At what share of Zr replaced by Hf does the mean nearest-neighbour distance of Zr2Si2SeS (P4mm) reach 2.623 Å, within 0.001 Å? We answer this with PBEsol calculations in GPAW. Pick from 0, 25, 50, 75 and 100 %. Those are the only settings we can run.

First run: at 25 %, we get 2.621 Å. Too low. We do not yet know which way the setting should move. A second run at 0 % gives 2.623 Å. That is within the tolerance, so the search stops here.